Finding the biaxial strain in the (0001) plane that gives K2GeF6 (P-3m1) the volume per atom we want

For K2GeF6 (P-3m1), we look for the biaxial strain in the (0001) plane that brings the volume per atom to 14.65 Å³, within 0.04 Å³. Each run uses vdW-DF-cx in SIESTA. We can only run calculations at -1.2, 0, +1.2 and +2.4 %, so those are the settings we have to work with.

The first run, at +1.2 %, gives 14.92 Å³. Right now we are too high. Here the physics helps: stretching a crystal usually gives it more volume. That points us to 0 %, which gives 14.64 Å³. This one lands close enough to 14.65 Å³, inside the tolerance, and the search ends.